### Searching crystals that contain oxygen for a chosen band gap

We look for the crystal among 12 crystals that contain oxygen whose band gap is 3.23 eV, within 0.10 eV, and calculate the band gap of one candidate at a time with PBE+D3(BJ) in ABINIT. The structures we use had previously been relaxed with a different method, PBE. The table below lists the mean atomic mass of each candidate, which is already known.

| candidate | structure | mean atomic mass (u) |
|---|---|---|
| Na2SrSnO4 | P-6m2 | 39.54 |
| Li3AgO3 | P4_2/mnm | 25.24 |
| Li4H3IO3 | P2_1/m | 18.70 |
| Li4H3ClO3 | P2_1/m | 10.38 |
| Sr4P2O | I4/mmm | 61.20 |
| SiO2 | P3_221 | 20.03 |
| Sr4Sb2O | I4/mmm | 87.14 |
| Li4H3BrO3 | P2_1/m | 14.43 |
| SnO2 | P3_221 | 50.24 |
| GeO2 | P3_221 | 34.88 |
| Li3CuO3 | P4_2/mnm | 18.91 |
| Si2GeO6 | C2 | 24.98 |

The search draws on a trend among crystals that contain oxygen: in earlier results, those with a higher mean atomic mass mostly show a smaller band gap.

1. We begin with Sr4Sb2O and obtain 1.02 eV.
2. The result falls short of the target. We turn to a crystal with a lower mean atomic mass, Sr4P2O with 61.20 u, and obtain 1.24 eV.
3. Since the value is too low, the search moves to GeO2, whose mean atomic mass is lower at 34.88 u. Its result is 3.20 eV.

This meets the target of 3.23 eV, so this crystal is the one sought.